# Searching among crystals that contain tantalum for a target shear modulus

The question is which of 9 crystals that contain tantalum reaches a shear modulus of 68 GPa, to within 5 GPa. Each candidate is calculated in turn using PET-OMAD-S in UPET. Values of formation energy from earlier calculations are collected for all candidates in the following table.

```json
[
  {"candidate": "Ta4NbVN6", "structure": "P-6", "formation energy (eV/atom)": -1.2652},
  {"candidate": "TaNb4VN6", "structure": "Amm2", "formation energy (eV/atom)": -1.3050},
  {"candidate": "TaNbW2", "structure": "Pmmm", "formation energy (eV/atom)": -0.0342},
  {"candidate": "ZrTa3Si4", "structure": "Pmm2", "formation energy (eV/atom)": -0.3938},
  {"candidate": "TaMoSi2Ge2", "structure": "Cm", "formation energy (eV/atom)": -0.3776},
  {"candidate": "TaMo2CN2", "structure": "P-6m2", "formation energy (eV/atom)": -0.7422},
  {"candidate": "Ta2Pd5Ir5", "structure": "P2/c", "formation energy (eV/atom)": -0.3692},
  {"candidate": "TaVSi2Ge2", "structure": "Cm", "formation energy (eV/atom)": -0.3454},
  {"candidate": "TaNb2V3N6", "structure": "Amm2", "formation energy (eV/atom)": -1.2805}
]
```

Earlier results for crystals that contain tantalum show that those with a higher formation energy mostly have a lower shear modulus. This was used to guide the choice of the next candidate.

The first calculation, for TaMo2CN2, gives 197 GPa. The value lies above the target. The next candidate, TaNbW2, has a higher formation energy of -0.0342 eV/atom and gives 66 GPa. This crystal meets the target within the tolerance, which ended the search after two runs.